For Ru (hcp), the question was at which pressure its lattice parameter a would equal 2.689 Å, to within 0.001 Å. Runs with EAM in LAMMPS 22 Jul 2025 were made to answer it. Runs were possible at 0, 4, 8, 12 and 16 GPa and at no intermediate or further settings.

At 4 GPa, the first run gave 2.697 Å.

The result up to this point had been too high. As pressure usually shortens the lattice parameters, 12 GPa lay on the side that should correct this, and it gave 2.689 Å. That value was close enough to 2.689 Å, and no further runs were made. In total the search took two runs.